For TaNbCN (R-3m), we vary the strain along [0001] under uniaxial stress until the mean nearest-neighbour distance matches 2.197 Å within 0.001 Å. All runs use r2SCAN in VASP 6.6.1. The available settings are limited to 0, +1.2, +2.4 and +3.6 %.

At 0 %, the first calculation yields 2.194 Å. The current value is too low. Since stretching a crystal usually moves its atoms apart, the next run uses +1.2 % and gives 2.197 Å. The search therefore ends after two runs, since the result falls within the tolerance.